Finding the share of Ga replaced by Al that gives Ga2PN (P4/mmm) the wanted maximum zone-centre vibration frequency

Goal: find the share of Ga replaced by Al at which Ga2PN (P4/mmm) has a maximum zone-centre vibration frequency of 559.4 cm⁻¹, give or take 8.0 cm⁻¹. Method: HSE06 in the unnamed code. For this check, the available settings are 0, 25, 50, 75 and 100 %, so the answer has to come from one of those.

Starting at 25 % gives 450.6 cm⁻¹. The value is below the target, but one run says nothing about the slope. A second run at 75 % gives 525.0 cm⁻¹. A straight line through the last two runs reaches the target at about 98 %. The nearest available setting is 100 %, which gives 560.9 cm⁻¹. This one is inside the tolerance, and the search ends with three runs.